Calculations with PBEsol in Quantum ESPRESSO serve to locate the pressure at which HfO2 (P4_2/nmc) reaches a maximum zone-centre phonon frequency without LO shift of 665.15 cm⁻¹, within 1.00 cm⁻¹. Only the settings 0, 2.5, 5 and 7.5 GPa were available for the runs.

A first run is made at 7.5 GPa and gives 693.01 cm⁻¹.

With the first setting already at the limit of the range and its result too high, every remaining candidate lies on one side. Next in line is 5 GPa, with a result of 682.46 cm⁻¹.

Drawing a straight line through the last two results puts the target at about 0.9 GPa. Of the available settings, 0 GPa is nearest, and it gives 665.03 cm⁻¹.

With this value inside the tolerance, the search stops after three runs.